Locating a target volume per atom for Sr2ZnWO6 (Fm-3m) by scanning the pressure

At which pressure does Sr2ZnWO6 (Fm-3m) attain a volume per atom of 12.570 Å³, within 0.030 Å³? rev-vdW-DF2 calculations in CP2K 2026.2 address this. We considered exclusively the values 0, 2, 4 and 8 GPa.

At 0 GPa, the initial calculation yields 12.743 Å³.

The value so far is too high. Since pressure lowers the volume per atom, the next run uses 2 GPa and gives 12.572 Å³. This value is within the tolerance, and the search stops here after two runs.